We want to know at which biaxial strain in the (001) plane the density of Y2Sc2InN5 (I4mm) comes to 5.798 g/cm³, allowing 0.010 g/cm³ either way. PBEsol calculations in VASP will tell us. In this exercise, calculations are limited to -2, -1, 0, +1 and +2 %.

Starting at +2 %, we obtain 5.716 g/cm³.

The current value is too low. We know that stretching a crystal usually lowers its density. That points to +1 % as the next setting, and it gives 5.793 g/cm³.

This lies within the tolerance of the target, so no further runs are needed.